For InN (wurtzite), we look for the pressure giving a mean nearest-neighbour distance of 2.144 Å, accepting results within 0.001 Å. The calculations use PET-OMAD-S in UPET 0.3.1. No intermediate settings are available, as runs are limited to 0, 1.5, 3 and 6 GPa.

A first calculation at 0 GPa returns 2.159 Å. At this point the result is too high. It is known that pressure usually brings the atoms closer together, so the search moves to 1.5 GPa, obtaining 2.151 Å. Drawing a straight line through the two most recent points suggests about 2.8 GPa. The closest setting that can be used is 3 GPa, yielding 2.143 Å. With this value inside the tolerance, the workflow finishes.